Target: a Debye temperature of 605.2 K, within 20.0 K. Candidates: 15 crystals of space group C2/m. Method: SevenNet-l3i5 in SevenNet, one calculation per candidate. From previous calculations, the volume per atom of every candidate is known. The table lists them.

```
candidate   volume per atom (Å³)
HfRuSn2O6                  13.06
Ni4Pd                      11.88
Rb6Br5Cl                   36.30
Cu2PdPt                    13.89
NaAu7O4                    17.99
CrWSi4                     13.01
AlInCu2O4                  12.18
Ti2WMoC4                   10.30
Ca2HfRuO6                  12.46
RbKTa2O6                   16.77
MnRu5Sn6                   19.77
Hf2NbVN4                   10.85
Sr2CuAuO4                  15.74
Mg6ZnO7                     9.72
Sc2AlGa3N6                 10.21
```

Previous results for crystals of space group C2/m point to a simple pattern. Where the volume per atom is larger, the Debye temperature is mostly lower, and the search follows that. Candidate one is Ca2HfRuO6, and it gives 458.9 K. The result is below the target. Moving to a smaller volume per atom, we try Mg6ZnO7 (9.72 Å³), which gives 748.2 K. Using a linear estimate, a volume per atom of about 11.07 Å³ should hit the target. The best match left is Hf2NbVN4, with 10.85 Å³, and its result is 480.7 K. That is too low, so a crystal with a smaller volume per atom is next: Sc2AlGa3N6, whose volume per atom is 10.21 Å³. It gives 620.5 K. This is the crystal we were looking for, found after four runs.